### Screening crystals that contain aluminium by effective hole mass

The task is to find, among 14 crystals that contain aluminium, a crystal with an effective hole mass of 1.49 mₑ, to within 0.05 mₑ. Each candidate is calculated separately with r2SCAN in GPAW.

Earlier calculations provide a useful starting point. The table lists the band gap of every candidate.

| candidate | band gap (eV) |
|---|---|
| Sc2AlInO6 (Cm) | 4.18 |
| BaTiAl2O6 (R32) | 1.88 |
| TaNbAl2O8 (Pnc2) | 3.44 |
| Al3As2P (Cm) | 1.76 |
| AlInAs2 (P-4m2) | 1.20 |
| Al2B3As5 (C2) | 1.25 |
| AlB2PN2 (I-4m2) | 1.42 |
| Y3Sc2AlN6 (Cm) | 0.73 |
| Al3As2P (P3m1) | 1.75 |
| AlIn2As2P (Imm2) | 1.05 |
| AlSb (wurtzite) | 1.42 |
| AlGaIn2S6 (R3) | 1.40 |
| Al3GaIn2Sb5As (Cm) | 0.66 |
| Mg2AlCuSe4 (I-42m) | 1.93 |

Earlier results for crystals that contain aluminium show that those with a larger band gap mostly have a larger effective hole mass. We use this to guide the choice.

The first candidate is Y3Sc2AlN6, which gives 0.47 mₑ.

The result falls short of the target. So we look for a larger band gap and take BaTiAl2O6, with 1.88 eV. Its result is 1.02 mₑ.

We are below the target, so the next crystal should have a larger band gap. Mg2AlCuSe4 fits, with 1.93 eV, and gives 0.98 mₑ.

This is a setback. Mg2AlCuSe4 lands further from the target, contrary to the rule of thumb, which shows that the band gap is not the only factor. We keep searching. We are below the target, so the next crystal should have a larger band gap. TaNbAl2O8 fits, with 3.44 eV, and gives 1.50 mₑ.

That value is near enough to the target, and we stop here with this crystal.